**Selecting a candidate by band gap from crystals with the wurtzite structure**

Using VASP with r2SCAN, 8 crystals with the wurtzite structure are screened one at a time for a band gap of 1.5 eV, within 0.2 eV. All geometries come from an earlier relaxation with PBEsol. Each candidate's mean atomic mass is available beforehand, as listed here.

```
candidate  mean atomic mass (u)
HgS                       116.3
AlN                        20.5
HgSe                      139.8
BN                         12.4
CdSe                       95.7
WN                         98.9
MgSe                       51.6
GaN                        41.9
```

Earlier results for crystals with the wurtzite structure show that those with a higher mean atomic mass mostly have a smaller band gap. This guides the choice of candidates.

A first calculation for WN returns 0.0 eV.

Too low. Moving to a lower mean atomic mass, the next candidate is MgSe (51.6 u), which gives 3.3 eV.

With the result too high, the search moves to CdSe, whose mean atomic mass is 95.7 u, a higher value. It yields 1.2 eV.

After three runs, the search ends without a candidate. The guiding rule and the data collected place the required mean atomic mass between 51.6 u and 95.7 u, and no remaining untried candidate lies there. Closest result: CdSe, with 1.2 eV.